We want to find the pressure at which the lattice parameter b of Ta2O5 (Cmmm) reaches 12.987 Å, within 0.006 Å. We answer this with calculations using PBEsol in VASP. Only the following settings are possible for the runs: 0, 1.5, 3, 4.5 and 6 GPa.

At 6 GPa, the first run gives 12.900 Å. The value so far is too low. We know that pressure usually shortens the lattice parameters. So the next run used 4.5 GPa. It gave 12.928 Å. Fitting a straight line to the last two runs, we expect the target at about 1.3 GPa. We run at 1.5 GPa, as close as we can get. The result is 12.987 Å. That is close enough to the target of 12.987 Å. The search stops here.